The goal is to find the strain along [100] under uniaxial stress at which the volume per atom for TiTaSi2Ge2 (F222) comes to 15.073 Å³, within 0.010 Å³. I ran r2SCAN calculations in VASP 6.6.1 at several settings. The calculations can only be done at -2.25, -1.5, -0.75 and 0 %. Any answer has to come from that set.

The first setting tried is −1.5 %, which gives 14.928 Å³. The current value is too low, and stretching a crystal usually gives it more volume. That makes 0 % the sensible next step. It gave 15.078 Å³. That sits within the tolerance of the target, so no further runs are needed. Total: two runs. Between the calculated settings, interpolation puts exactly 15.073 Å³ at around −0.050 %.